The aim here is to find the pressure at which the c-axis lattice thermal conductivity at 300 K of Al2O3 (R-3c) reaches 50 W/(m K), within 1 W/(m K). The calculations use PBEsol in VASP. The settings available for the runs were 0, 5, 10, 15 and 20 GPa, and no others.

The search begins at 0 GPa, with a result of 37 W/(m K).

Our first run used the outermost setting there is, and the value it gave is too low. That leaves just one side to explore, so we move on to 5 GPa, which yields 43 W/(m K).

Going by a straight line through the last two runs, the target lies at about 10.8 GPa. So the next run is at 10 GPa, the nearest possible setting, which gives 50 W/(m K).

Since the result now agrees with the target within the tolerance, no further runs are needed.

For reference, every run from this section is collected in the following table, in the order it was carried out.

| pressure (GPa) | c-axis lattice thermal conductivity at 300 K (W/(m K)) |
|---|---|
| 0 | 37 |
| 5 | 43 |
| 10 | 50 |